A crystal with the target transverse speed of sound among crystals of space group P-4m2

I looked for a crystal among 12 crystals of space group P-4m2 whose transverse speed of sound is 1.645 km/s, allowing 0.080 km/s either way, using MACE-MPA-0 in MACE on one candidate at a time. For each candidate the table gives the known mean atomic mass.

| candidate | mean atomic mass (u) |
|---|---|
| TaSnC2 | 80.9 |
| In2AsP | 83.9 |
| AlInBi2 | 139.9 |
| Ga2SbP | 73.0 |
| Li4Cu2GeSb | 43.7 |
| GaBP2 | 35.6 |
| Ga2AsP | 61.3 |
| CdFeTe2 | 105.9 |
| Mg3CdCu8 | 57.8 |
| AlInB2N4 | 27.4 |
| Al2AsP | 40.0 |
| FeCo3Ni3Pt | 75.5 |

For crystals of space group P-4m2, earlier results suggest that the transverse speed of sound is mostly lower when the mean atomic mass is higher. I pick the next candidate with this in mind.

I start with In2AsP, which gives 2.218 km/s.

To bring the value down I go to a higher mean atomic mass: CdFeTe2 at 105.9 u gives 1.593 km/s.

That matches the target of 1.645 km/s, so the search ends here after two runs.